Which of 8 crystals of space group Pmmm has a shear modulus of 153.98 GPa within 5.00 GPa? Candidates are calculated one at a time with PBEsol in CP2K 2026.2.

Candidate formation energies from earlier calculations are tabulated below.

| candidate | formation energy (eV/atom) |
|---|---|
| Pb4Te3Se | −0.49 |
| Pb4SeS3 | −0.60 |
| Pb4TeSeS2 | −0.52 |
| TaAlB4 | −0.36 |
| TaCoIrRu | −0.38 |
| NbCoIrRu | −0.29 |
| Ti2TaVSi4 | −0.48 |
| Pb4Te2SeS | −0.48 |

Within crystals of space group Pmmm, earlier results link a higher formation energy to a higher shear modulus in most cases. The selection relies on this.

Pb4Te2SeS is calculated first. Its shear modulus is 27.98 GPa. Since the value falls short of the target, NbCoIrRu is chosen next for its higher formation energy of −0.29 eV/atom. Result: 160.16 GPa. The last value is too high. Moving to a lower formation energy, the next candidate is TaAlB4, with −0.36 eV/atom. It gives 153.71 GPa. This crystal satisfies the requirement, so no further candidates are checked. Total: three runs.